**Finding the strain along [0001] under uniaxial stress that gives NbMoN2 (P-3m1) a wanted volume per atom**

We want the volume per atom of NbMoN2 (P-3m1) to come to 10.033 Å³, within 0.008 Å³, by changing the strain along [0001] under uniaxial stress. Calculations with PET-OMAD-S in UPET show when it does. The choice is limited to -4.5, -3, -1.5 and 0 %, the only settings at which runs can be made.

We start at 0 % and get 10.198 Å³. The current value is too high. Since stretching a crystal usually gives it more volume, we choose -3 %, and the result is 10.076 Å³. A straight line through the last two runs reaches the target at about -4.1 %. The nearest available setting is -4.5 %, which gives 10.028 Å³. That is close enough to the target of 10.033 Å³, and we are done after three runs.